# Finding the biaxial strain in the (0001) plane that gives WMoN2 (P6_3/mmc) a chosen mean nearest-neighbour distance

Using VASP with r2SCAN, we search for the biaxial strain in the (0001) plane at which the mean nearest-neighbour distance of WMoN2 (P6_3/mmc) equals 2.148 Å to within 0.002 Å. The settings open to us are limited to -1.5, 0, +1.5 and +3 %, so only these can be considered.

We start with 0 % and obtain 2.160 Å. The result is too high. Physics helps with the next choice here: stretching a crystal usually moves its atoms apart. Following this, we move to −1.5 %, which gives 2.149 Å. With this, the target of 2.148 Å is met within the tolerance, and we stop.